### ZrTaGe2 (Pmm2): pressure required for a given density

The aim was to find the pressure at which the density of ZrTaGe2 (Pmm2) reached 9.8 g/cm³, within 0.1 g/cm³. This was determined by calculations with PBE in CP2K. Only the settings 0, 2.5, 5 and 10 GPa were open to calculation.

The run at 0 GPa came first and gave 9.4 g/cm³. 5 GPa was tried next and gave 9.8 g/cm³. It had been chosen because the value was too low and because pressure raises the density. This was within the tolerance, and the search ended.